On the share of N replaced by P required for a prescribed longitudinal speed of sound of AlN (wurtzite)

We determine the share of N replaced by P at which the longitudinal speed of sound of AlN (wurtzite) reaches 10.5 km/s to within 0.1 km/s, using PBEsol calculations performed with VASP. In the present work, only the settings 0, 16.7, 66.7, 83.3 and 100 % were accessible to calculation.

An initial calculation at 16.7 % yields 9.8 km/s.

The value lies below the target. To establish the direction of change, a second run at 0 % is made, giving 10.5 km/s. The result agrees with the target of 10.5 km/s within the tolerance, which concludes the search.